Candidates from a set of 10 crystals of space group P2_1/m are calculated in turn, with PBEsol in GPAW, until one has a band gap within 0.06 eV of 0.51 eV. For each candidate, the formation energy is already available from previous calculations.

\begin{tabular}{lr}
\hline
candidate & formation energy (eV/atom) \\
\hline
CuPd2Sn & -0.40 \\
NiPdSiGe & -0.51 \\
GeSnO4 & -1.65 \\
Ti2AlCu & -0.21 \\
Na3MnAsCO7 & -1.63 \\
VCo2PtSi2 & -0.60 \\
MgCd3S4 & -0.78 \\
Cs2HfS3 & -1.48 \\
PbSeO3 & -1.06 \\
SrSn2O3 & -1.76 \\
\hline
\end{tabular}

Previous results for crystals of space group P2_1/m relate the two properties. Those with a higher formation energy mostly have a smaller band gap, and this directs the choice.

The search starts with Na3MnAsCO7, which gives 1.01 eV. The value lies above the target. Next comes Cs2HfS3, which has a higher formation energy, namely -1.48 eV/atom, and gives 1.45 eV. Contrary to the expected tendency, Cs2HfS3 lies further from the target than before. The formation energy alone does not decide the outcome, and the search goes on. Since the value is too high, the search moves to a higher formation energy. MgCd3S4, with -0.78 eV/atom, gives 0.50 eV. The target was 0.51 eV. This crystal meets it within the tolerance, so the search stops here.